Which of 16 crystals that contain magnesium has a band gap of 5.093 eV, within 0.200 eV? The band gap is calculated one candidate at a time with HSE06 in VASP. Structures were taken from an earlier relaxation with PBEsol.

The candidates and their known mean atomic mass are listed here.

| candidate | structure | mean atomic mass (u) |
|---|---|---|
| Mg2ZnSnO4 | P4/mmm | 37.1 |
| CaMg2Bi2 | P-3m1 | 101.3 |
| Mg2FeNiF8 | Immm | 26.3 |
| BaSr3Mg2P3Cl3 | Cm | 54.0 |
| Mg2AsI | R3m | 62.6 |
| Mg2ZnCdO4 | P3m1 | 36.3 |
| Mg8Ge3Sn | Pm-3m | 44.3 |
| MgCN2 | R-3m | 16.1 |
| Mg2Cd2TeS3 | Pm | 62.2 |
| MgTi2GeO6 | R3 | 28.9 |
| MgCd3Te4 | P-43m | 109.0 |
| MgZnAsCl | P3m1 | 50.0 |
| MgCdHgTe3 | P3m1 | 120.0 |
| MgGeO3 | R32 | 29.0 |
| MgAl2S4 | spinel | 29.5 |
| Mg3ZnO4 | C2/m | 25.3 |

The choice is guided by earlier results for crystals that contain magnesium. In these, the band gap is mostly smaller where the mean atomic mass is higher.

1. The search begins with Mg2ZnCdO4. The calculated band gap is 2.443 eV.
2. To bring the value up, a crystal with a lower mean atomic mass is chosen. This is MgCN2 (16.1 u), which gives 4.998 eV.

This crystal is the one that was looked for.